**Search across crystals of two elements for a given volume per atom**

The aim is to find, among 12 crystals of two elements, one with a volume per atom of 10.92 Å³ within 1.00 Å³. Candidates are calculated one by one using PBE in VASP.

The candidates, with their known values of mean atomic mass, are as follows.

| candidate | structure | mean atomic mass (u) |
|---|---|---|
| CaNb | CsCl type | 66.5 |
| SbS5 | Cmmm | 47.0 |
| Tl3S2 | P-3m1 | 135.5 |
| GaSb2 | CdI2 type | 104.4 |
| GaH6 | Im-3m | 10.8 |
| BaNa3 | Cu3Au type | 51.6 |
| Ti3Ta5 | Pm-3m | 131.0 |
| Be2Se | I4/mmm | 32.3 |
| SnCl3 | ReO3 type | 56.3 |
| Au3Sb2 | R-3m | 166.9 |
| Ba2Cu | P6/mmm | 112.7 |
| Zr3C2 | P-62m | 59.5 |

The choice of candidate is guided by earlier results for crystals of two elements: in these, the mean atomic mass and volume per atom mostly rise together, so a higher mean atomic mass points to a larger volume per atom.

The search starts with Zr3C2. Its volume per atom comes out at 25.05 Å³.

Since the value is too high, Be2Se is tried next because of its lower mean atomic mass of 32.3 u. Its result is 22.56 Å³.

As the value exceeds the target, a crystal with a lower mean atomic mass is chosen next. This is GaH6, at 10.8 u, and the result is 5.44 Å³.

After three runs, the workflow stops without finding a suitable crystal. The rule that guided the search, taken together with the values obtained, places the required mean atomic mass between 10.8 u and 32.3 u. No untried candidate lies within that interval. The nearest value came from GaH6, with 5.44 Å³.